At which biaxial strain in the (001) plane does the density of Sr2NbRuO6 (P4/mmm) reach 5.890 g/cm³, within 0.010 g/cm³? Calculations with MACE-MPA-0 in MACE 0.3.16 answer this. Calculations are available only at the following settings: -4.5, -3, -1.5 and 0 %.

The first run, at 0 %, gives 5.794 g/cm³.

The value so far is too low. Since stretching a crystal usually lowers its density, the next run moves to -3 %, which gives 5.975 g/cm³.

The last two runs, joined by a straight line, point to about -1.6 %. The run at -1.5 %, the nearest setting, gives 5.886 g/cm³.

That falls within the tolerance, which ends the search. It took three runs in total.

The runs described above are gathered here, with the earliest first.

<table>
<tr><th>strain (%)</th><th>density (g/cm³)</th></tr>
<tr><td>0</td><td>5.794</td></tr>
<tr><td>-3</td><td>5.975</td></tr>
<tr><td>-1.5</td><td>5.886</td></tr>
</table>